# Tuning the lattice parameter a of Ru (hcp) through the pressure

To find the pressure that gives Ru (hcp) a lattice parameter a of 2.712 Å (within 0.002 Å), I ran tblite with GFN1-xTB at several settings. We can only run it at 0, 2.5, 5, 7.5 and 10 GPa.

The first run, at 0 GPa, gave 2.731 Å.

So far the value is too high. Since pressure usually shortens the lattice parameters, the next setting should be 5 GPa. It gives 2.711 Å. This lies within the tolerance of the target. The search took two runs.